Calculations with r2SCAN+rVV10 in the unnamed plane-wave code, performed for one candidate at a time, were used to find which of 10 films that contain oxygen has an ionisation energy of 6.599 eV, within 0.100 eV. Values of the band gap from earlier calculations are available for all candidates and are collected in the table below.

```
candidate,crystal structure,film,band gap (eV)
SrW2O6(010),C2/m,8.8 Å,1.92
AlInCu2O4(10-10),P-3m1,8.1 Å,0.64
InHO2(100),Pmn2_1,13.3 Å,2.24
Ca4P2O(100),I4/mmm,9.0 Å,1.02
BeO(001),P4_2/mnm,12.1 Å,6.13
MgTiO3(0001),R-3,18.5 Å,4.03
Y2O3(0001),R-3c,5.1 Å,2.55
LiNbO3(11-20),R3c,5.1 Å,4.04
SrNiO3(10-10),P6_3mc,9.3 Å,1.66
Nb2O5(010),Pmmn,19.3 Å,1.60
```

For films that contain oxygen, earlier results indicate that the ionisation energy is mostly higher where the band gap is larger. This served as a guide in the search.

With Y2O3(0001) as the first candidate, the ionisation energy is 3.528 eV.

The result falls short of the target. Moving to a larger band gap, we calculated LiNbO3(11-20) (4.04 eV) and obtained 6.608 eV.

This crystal is therefore the one sought, and the search ended after two runs.